Question: which of 9 crystals that contain carbon has a shear modulus of 67 GPa, within 3 GPa? The shear modulus is calculated with PET-MAD-S 1.6 in UPET 0.3.1, one candidate at a time. The table below gives the formation energy of every candidate. These values come from earlier calculations.

| candidate | formation energy (eV/atom) |
|---|---|
| VGaC2 (R3m) | 0.262 |
| Zr2HfCN2 (I4/mmm) | -1.728 |
| Hf6Al2CN (C2/m) | -0.857 |
| TiWC (R3m) | -0.507 |
| Si6Ge5C (P31m) | 0.093 |
| Ta4CN (P-3) | -0.887 |
| Ge5C3 (P-43m) | 0.592 |
| ZnCN2 (R-3m) | -0.167 |
| Hf3TaC4 (P-43m) | -0.487 |

For crystals that contain carbon, earlier results indicate that the shear modulus is mostly lower where the formation energy is higher. The search uses this to decide which candidate to try. The search starts with Hf6Al2CN. The result is 91 GPa. This is too high. The next candidate is Hf3TaC4, whose formation energy is higher, at -0.487 eV/atom. It gives 68 GPa. This crystal meets the target. Done.